The lattice parameter c of AlB3N4 (Pmm2) depends on the pressure, and PET-OMAD-S+D3(BJ) runs in UPET are used to find where it reaches 4.697 Å, within 0.001 Å. Calculations can be performed at 0, 1.5, 3 and 4.5 GPa only.

The search starts at 0 GPa, where the result is 4.703 Å. It is known that pressure usually shortens the lattice parameters. As the value so far is too high, 1.5 GPa is the appropriate next setting. It yields 4.697 Å. With this result inside the tolerance, the workflow finishes after two runs.